The biaxial strain in the (11-20) plane at which TiSiC2 (P3m1) reaches the wanted volume per atom

The aim was a volume per atom of 11.384 Å³ for TiSiC2 (P3m1), within 0.020 Å³, by adjusting the biaxial strain in the (11-20) plane. All runs were LDA calculations in VASP. The calculations can only be run at -0.8, 0, +0.8 and +1.6 %.

I started at 0 %, which gave 11.279 Å³. So far the value had come out too low. As stretching a crystal usually gives it more volume, the sensible next step was +1.6 %, and that run gave 11.509 Å³. Going by a straight line through the two most recent runs, the target should lie near +0.73 %. I used the nearest available setting, +0.8 %, which gave 11.391 Å³. That falls within the tolerance, so no further runs were needed.